Using PBEsol in Quantum ESPRESSO 7.5, we search for the strain along [001] under uniaxial stress at which the volume per atom of BaZr2PbO6 (Pmm2) equals 14.68 Å³ to within 0.01 Å³. The only settings at which we can run the calculation are -1.6, -0.8, 0, +0.8 and +1.6 %.

At 0 %, the first calculation gives a value of 14.57 Å³. So far the result is too low. Physics tells us that stretching a crystal usually gives it more volume, and following that hint we move to +1.6 %, where the value comes out at 14.68 Å³. The result therefore lies close enough to the target of 14.68 Å³, and we stop after two runs.